For In4SeS5 (C2), the band gap should come to 0.502 eV, within 0.020 eV. Calculations with MS2 in VASP 6.6.1 determine the pressure needed. All structures were taken after a relaxation with PBE. Calculations are available only at the following settings: 0, 1, 2 and 4 GPa.

The first run, at 4 GPa, gives 0.875 eV. Starting at an extreme setting gave a value above the target. The remaining candidates therefore all lie on one side, and 1 GPa is tried next. The result is 0.608 eV.

A straight line through the last two runs reaches the target at about -0.2 GPa. The nearest available setting is 0 GPa, which gives 0.509 eV. That falls within the tolerance, which ends the search. It took three runs in total.